Out of 11 crystals that contain chlorine, the aim was to find one with a formation energy of -0.75 eV/atom, allowing 0.05 eV/atom. Candidates were calculated one after another with PET-OMat-S in UPET.

Earlier calculations had given the mean nearest-neighbour distance for every candidate. These values are collected in the following table.

| candidate | structure | mean nearest-neighbour distance (Å) |
|---|---|---|
| Na3VAs2Cl2 | Fmm2 | 2.469 |
| AgCl | rock salt | 2.802 |
| K3NaCrCl6 | R-3m | 2.728 |
| K6HS2Cl | C2 | 2.887 |
| Cs2Sn2IBr4Cl | P4/mmm | 3.155 |
| Rb2Cd2I3Cl3 | P-4m2 | 3.007 |
| CsRbICl | P4mm | 3.448 |
| Au6TeSCl2 | C2 | 2.578 |
| CuCl | wurtzite | 2.318 |
| K4Na2MnCl8 | I4/mmm | 2.837 |
| Cs2NiBrCl5 | I4mm | 2.595 |

The choice was guided by earlier results for crystals that contain chlorine: among them, a larger mean nearest-neighbour distance mostly came with a lower formation energy. For the first candidate, CuCl, the calculation gave -0.52 eV/atom. Since the last result was too high, a candidate with a larger mean nearest-neighbour distance was taken. For Na3VAs2Cl2 (2.469 Å), -0.77 eV/atom was obtained. The result was within the tolerance of the target, which identified this crystal as the one sought.